Objective: a band gap of 0.66 eV ± 0.08 eV among 15 films that contain indium. Method: PBEsol in GPAW 26.7.0, one candidate per run. For each candidate, the mean nearest-neighbour distance from earlier calculations is as follows.

| candidate | crystal structure | film | mean nearest-neighbour distance (Å) |
|---|---|---|---|
| In2Bi(11-20) | P-6m2 | 13.6 Å | 3.147 |
| InPb(010) | – | 10 Å, In at the surface | 3.229 |
| InAg(110) | – | 10 Å, Ag at the surface | 2.799 |
| Ga4InAs5(100) | I-4 | 18.2 Å | 2.498 |
| InI(010) | Cmcm | 18.7 Å | 3.195 |
| InB2P3(100) | Imm2 | 6.8 Å | 2.039 |
| AlInTl2Se4(100) | I-42m | 4.0 Å | 2.664 |
| AlInSe3(11-20) | R3c | 10.0 Å | 2.486 |
| AlIn4As2P3(010) | Cm | 4.2 Å | 2.444 |
| AlInTeC(11-20) | R3m | 5.4 Å | 2.222 |
| ScInO3(0001) | R-3 | 4.8 Å | 2.009 |
| Li3GaIn(11-20) | R3m | 6.8 Å | 2.726 |
| Sc2Al3InN6(10-10) | P31m | 14.8 Å | 1.926 |
| InTlPd6(100) | – | 8 Å, Tl at the surface | 2.732 |
| AlInP2(100) | P-4m2 | 14.0 Å | 2.422 |

The choice of candidates follows a trend seen earlier for films that contain indium. Where the mean nearest-neighbour distance is larger, the band gap is mostly smaller.

Run 1: AlInTeC(11-20), 0.00 eV.

Below target. The next candidate, Sc2Al3InN6(10-10), has a smaller mean nearest-neighbour distance of 1.926 Å and returns 2.11 eV.

By a linear estimate the target corresponds to a mean nearest-neighbour distance of about 2.129 Å. The nearest remaining candidate, InB2P3(100) (2.039 Å), gives 0.64 eV.

The search ends here with this crystal. Total: three runs.